**On the choice of thickness of a film with (110) faces for a specified band gap in BN (zinc blende)**

The question is at which thickness of a film with (110) faces the band gap of BN (zinc blende) reaches 2.46 eV, within 0.01 eV. It is answered by calculations with PBEsol in Quantum ESPRESSO. At settings other than 3.8, 8.9, 14 and 19.1 Å, no runs could be done.

The first run, at 14 Å, gives 2.43 eV. Being too low, the result calls for a change of setting whose direction is not yet known. The run at 3.8 Å gives 0.40 eV.

Since the result departed from the target, the direction is reversed and the next run is at 19.1 Å. It yields 2.46 eV. This lies within the tolerance, and the search ends after three runs.